Using VASP with PBEsol, we search for the share of Ag replaced by K at which the Poisson's ratio of AgBr (rock salt) equals 0.340 to within 0.006. The settings open to us are limited to 0, 25, 50, 75 and 100 %, so only these can be considered.

At 25 %, the first calculation yields 0.372.

The result exceeds the target, and we do not yet know which way to go. So we try 50 %, where the value is 0.341.

Since this falls within the tolerance, the search ends after two runs.